The task is to find which of 10 films with (11-20) faces has an electron affinity of 2.543 eV, within 0.060 eV. We shall calculate the electron affinity with RPBE in VASP, taking one candidate after another. These calculations start from crystal structures that had been relaxed with another method, namely PBEsol. Earlier calculations give the band gap for every candidate, as shown here.

| candidate | crystal structure | film | band gap (eV) |
|---|---|---|---|
| Pb5Te2Se2S(11-20) | R3m | 8.8 Å | 1.1 |
| SiGeSn2(11-20) | R3m | 8.6 Å, H-capped | 1.0 |
| Si3Ge(11-20) | R3m | 3.9 Å, H-capped | 2.2 |
| SnPb2Se3(11-20) | P-3m1 | 4.3 Å | 1.3 |
| CdPbSe2(11-20) | R-3m | 8.3 Å | 1.1 |
| AlGaBi2(11-20) | P3m1 | 6.7 Å | 0.2 |
| ScAlO3(11-20) | R3c | 5.1 Å | 3.7 |
| AlBSbAs(11-20) | R3m | 7.7 Å | 0.6 |
| ZnHgSeS(11-20) | P3m1 | 10.1 Å | 1.2 |
| LiNbO3(11-20) | R3c | 10.3 Å | 3.1 |

A helpful pattern from earlier results on films with (11-20) faces is that a larger band gap usually comes with a smaller electron affinity. We follow it when choosing.

We start with Si3Ge(11-20), whose electron affinity comes out as 2.824 eV.

That is too high, so we pick a crystal with a larger band gap: LiNbO3(11-20), whose band gap is 3.1 eV. It gives 3.657 eV.

With LiNbO3(11-20), we have moved away from the target despite the rule of thumb. The band gap alone does not decide the result, and we carry on searching. We are above the target, so we go to ScAlO3(11-20), whose band gap is larger at 3.7 eV. This gives 2.545 eV.

The result is near enough to 2.543 eV, and this crystal is the one we wanted.